Among 9 crystals that contain sulfur, a crystal with a band gap of 3.2 eV, within 0.1 eV, is sought. Candidates are calculated one after the other with RPBE+D3 in GPAW 26.7.0. The structures used here had been relaxed beforehand with PBE. The mean atomic mass of each candidate is already known and is listed below.

```
candidate,structure,mean atomic mass (u)
MgS,wurtzite,28.18
ZnS,wurtzite,48.72
Al2S3,P6_1,30.03
AlGa3S6,Cm,42.85
AuSbS2,C2/m,95.71
MgZnSeS,P3m1,50.18
MgZn5S6,Cm,45.30
Al4SbPS3,P-6m2,39.65
CdS,wurtzite,72.23
```

In choosing candidates, use is made of earlier results for crystals that contain sulfur, in which a smaller band gap was mostly found where the mean atomic mass was higher.

1. A first calculation was made for MgS, giving 3.5 eV.
2. The last result lies above the target, which points to a crystal with a higher mean atomic mass. Al2S3, at 30.03 u, produces 3.2 eV.

With this result, the crystal sought is identified, and the search is stopped.